Our task is to find the biaxial strain in the (11-20) plane at which HgSe (P3_221) has a density of 8.50 g/cm³, within 0.04 g/cm³. Calculations with r2SCAN+D3(BJ), run in the unnamed plane-wave code, will answer it. Only the settings -1.5, 0, +1.5 and +3 % are open to calculation, and no values in between can be tried.

Starting at +3 %, we find 8.43 g/cm³.

So far the value is too low. Physics gives a clear hint here: stretching a crystal usually lowers its density. Following that hint, we move to +1.5 % and obtain 8.62 g/cm³. Between +1.5 % and +3 % the result passes 8.50 g/cm³, but there is no setting in between to try, and neither end lies close enough. We report +3 % as the closest, with 8.43 g/cm³. A linear estimate places the target near +2.4 %.